# Following the minimum direct gap of PbO (single layer) as the biaxial strain in its plane changes, up to the target value

The question here is at which biaxial strain in its plane the minimum direct gap of PbO (single layer) reaches 2.41 eV, within 0.01 eV, and we answer it with AM05 calculations in SIESTA. Now, runs can be done at -0.5, 0, +0.5 and +1 %, but not at any other setting.

The first run is at 0 %, and it comes out at 2.53 eV. That is too high, and from a single run we can't tell which way to move, so the second run goes at -0.5 %. It gives 2.60 eV. Following a straight line through the last two results lands us near +0.86 %. Running at the closest setting, +1 %, we get 2.41 eV. That is close enough, and with three runs made the search is finished.